At which pressure does the lattice parameter a of SiPbP2 (R3m) equal 3.694 Å, within 0.010 Å? rVV10 calculations in Quantum ESPRESSO 7.5 are used to answer this. Runs are available at 0, 2, 4 and 8 GPa and at no intermediate or further settings.

At 0 GPa, the first calculation gives 3.805 Å. Because pressure usually shortens the lattice parameters, a value that is too high indicates which side to search. The next setting was 4 GPa, and the result was 3.699 Å. This is within the tolerance, so the search ends after two runs.